Which of these 10 crystals that contain hafnium has a Debye temperature of 669 K, within 10 K? We calculate the Debye temperature one candidate at a time with PET-OMAD-S in UPET.

For all candidates the mean atomic mass is known in advance:

```
candidate  structure  mean atomic mass (u)
Hf2TiCN2        P3m1                  74.1
SrHfB4C4        P4/m                  35.7
HfV3Si4           Pm                  55.5
ScHfRu2       P4/mmm                 106.4
HfTi3C4        Pm-3m                  46.3
Zr3Hf2N5        R-3m                  70.1
Hf3CN2          C2/m                  95.9
HfSnS4          C2/c                  70.9
HfNbC2        P4/nmm                  73.9
ScHfN2        P4/mmm                  62.9
```

In earlier results for crystals that contain hafnium, the Debye temperature was mostly lower where the mean atomic mass was higher. This tells us which candidate to try next. The first calculation, for Zr3Hf2N5, gives a Debye temperature of 551 K. The result falls short, so we pick HfV3Si4, whose mean atomic mass is lower at 55.5 u. We get 532 K. Against the rule of thumb, HfV3Si4 landed further from the target. The mean atomic mass clearly is not the whole story, so we keep going. Since that is too low, we choose SrHfB4C4, with a lower mean atomic mass of 35.7 u, and obtain 703 K. Drawing a line through the last two points, the target sits near a mean atomic mass of 39.6 u. HfTi3C4 comes closest with 46.3 u and gives 672 K. This is the crystal we were after, found after four runs.